## Pressure needed for a chosen density in LaScO3 (P3m1)

At which pressure does the density of LaScO3 (P3m1) reach 5.631 g/cm³, within 0.020 g/cm³? Calculations with r2SCAN in VASP are used to find out. For this, the options are 0, 2, 4 and 8 GPa, with nothing outside that list.

The first run, at 0 GPa, gives 5.544 g/cm³. The current value is too low. It is known that pressure raises the density, so 4 GPa is the sensible next setting. It gives 5.718 g/cm³. A linear estimate from the last two runs points to about 2.0 GPa. The closest setting we can use is 2 GPa, and it gives 5.635 g/cm³. This result is within tolerance, and the search is done.